### Finding the share of Al replaced by Ti that gives Al2O3 (R-3c) a target lattice parameter c

Question: at which share of Al replaced by Ti does the lattice parameter c of Al2O3 (R-3c) reach 13.11 Å, within 0.04 Å? Calculations with MACE-MPA-0 in MACE answer it. Runs are available only at 0, 25, 50, 75 and 100 %.

At 50 %, the first run gives 13.33 Å. The value is above the target. With one run the direction is not known, so the second run is at 0 %. Result: 13.12 Å. This is within the tolerance. The search ends.